## Picking one of the crystals that contain iron by its Debye temperature

This section searches 11 crystals that contain iron for one with a Debye temperature of 323.81 K. A deviation of 7.00 K is allowed. Each candidate is calculated separately with SevenNet-0 in SevenNet. Earlier calculations provide the volume per atom of all candidates. These values are listed below.

```
candidate   structure  volume per atom (Å³)
FeNi2Cu          P2/m                11.223
MnFeNiPd         P4mm                13.040
AlFeNi6        P4/mmm                11.097
MnFe2Ni5         Pmmm                11.211
GaFeCo2          Cmmm                11.788
FeNi3B4            Cm                 8.051
Fe2RuBiO6          R3                12.090
MnFeCo4Ni2       P3m1                10.690
ScFeO3            R3c                11.256
LaFe2BiO6          R3                12.715
V4FeS8          F-43m                17.006
```

Earlier results for crystals that contain iron show a trend. Those with a larger volume per atom mostly have a lower Debye temperature. We use this to guide the choice.

First, MnFeCo4Ni2 is calculated. The result is 431.48 K. The last result is above the target. So I looked for a larger volume per atom. LaFe2BiO6 has a volume per atom of 12.715 Å³ and gives 382.99 K. This is too high. The next choice is MnFeNiPd, which has a larger volume per atom of 13.040 Å³. Its result is 328.84 K. The target of 323.81 K is met within the tolerance. The search over crystals took three runs.